This protocol describes a search for the biaxial strain in the (0001) plane at which the volume per atom of AlGa5As6 (P3m1) equals 21.84 Å³ within 0.08 Å³. All runs use PBEsol in VASP 6.6.1. The runs can only be carried out at the following settings: -2.4, -1.2, 0, +1.2 and +2.4 %.

The starting point is 0 %, with a result of 22.71 Å³.

Known from physics: stretching a crystal usually gives it more volume. With the current value too high, the search moves to -2.4 % and obtains 21.89 Å³.

This lies within the tolerance around the target of 21.84 Å³, so the search ends after two runs.